## Finding the biaxial strain in the (001) plane that gives Ta2VMn (P2/m) a chosen in-plane stress

This section searches for the biaxial strain in the (001) plane that brings the in-plane stress of Ta2VMn (P2/m) to -5.48 GPa, to within 0.50 GPa, using PBE calculations in VASP 6.6.1. The choice is limited to -2, -1, +1 and +2 %, since these are the only settings at which runs can be made.

The first run, at -1 %, gives -2.66 GPa.

It is known that more stretching needs more tensile stress. As the value obtained so far is too high, the search moves to -2 %, and the result there is -5.15 GPa.

The result lies within the tolerance, and the search stops here.